**ZnAl2O4 (spinel): adjusting the strain along [111] under uniaxial stress to obtain a set volume per atom**

Using rigid-ion Morse in LAMMPS 22 Jul 2025, we searched for the strain along [111] under uniaxial stress at which the volume per atom of ZnAl2O4 (spinel) came to 9.337 Å³, within 0.007 Å³. Calculations could be done only for the settings 0, +0.75, +1.5 and +2.25 %, and no values between or beyond these were available.

A first run was made at 0 %. It gave 9.323 Å³. At this point the value was too low. From physics, stretching a crystal usually gives it more volume. Following this, +1.5 % was run next and gave 9.390 Å³. The target was enclosed by the runs at 0 % and +1.5 %. A run at +0.75 %, between them, gave 9.356 Å³. The search stopped with no setting inside the tolerance. Between the neighbouring settings 0 % and +0.75 % the result passed 9.337 Å³, but neither point was near enough. The closest was 0 %, which gave 9.323 Å³. Drawing a straight line between the two results gave roughly +0.32 % for the target.